For HgTe (P3_221), we want an in-plane stress of -0.41 GPa (within 0.03 GPa) and ask which biaxial strain in the (0001) plane gives it. Calculations with PBE in VASP 6.6.1 were used to find out. Our choice was restricted to the settings we could actually run, which were -2, -1, +1 and +2 %.

We started at -1 % and got -0.18 GPa. Since more stretching needs more tensile stress and our value was too high, it made sense to try -2 % next. That run gave -0.40 GPa. We stopped here, since this result is within the tolerance. In total the search took two runs.